Among 9 crystals of space group I-4 that contain tellurium, the one with an effective hole mass of 0.27 mₑ, within 0.01 mₑ, is sought. The effective hole mass is calculated for one candidate at a time with LDA in GPAW 26.7.0.

Earlier calculations provide the band gap of every candidate, as summarised in the table below.

```json
[
  {"candidate": "LiGa2CuTe4", "band gap (eV)": 0.92},
  {"candidate": "ZnAl2Te4", "band gap (eV)": 1.46},
  {"candidate": "AlGaAg2Te4", "band gap (eV)": 0.66},
  {"candidate": "In2CdTe4", "band gap (eV)": 0.75},
  {"candidate": "Li2AlGaTe4", "band gap (eV)": 1.63},
  {"candidate": "ZnGa2Te4", "band gap (eV)": 0.84},
  {"candidate": "Ga2CdTe4", "band gap (eV)": 1.02},
  {"candidate": "Al2CdTe4", "band gap (eV)": 1.61},
  {"candidate": "Ga2HgTe4", "band gap (eV)": 0.72}
]
```

Among crystals of space group I-4 that contain tellurium, earlier results indicate that the effective hole mass is mostly larger where the band gap is larger. This trend was used in selecting candidates.

The calculation for Ga2CdTe4, chosen as the first candidate, gives 0.19 mₑ. As the value falls short of the target, a candidate with a larger band gap is chosen, namely ZnAl2Te4 (1.46 eV), which yields 0.27 mₑ. As this value lies within the tolerance of the target, the search among the crystals was concluded with this candidate.